Calculations with vdW-DF-C09 in SIESTA are used to identify the biaxial strain in the (100) plane that brings the band gap of MoO3 (Pnma) to 1.97 eV, within 0.02 eV. Prior to these calculations, the structures were relaxed with r2SCAN+rVV10. The set of permitted settings comprises -0.8, 0, +0.8 and +1.6 % and nothing beyond these.

The starting point is 0 %, which gives 1.85 eV. This value is too low, and a single run does not indicate in which direction to proceed. A second run is therefore made at +0.8 %, giving 1.96 eV. This value lies within the tolerance, and the search concludes.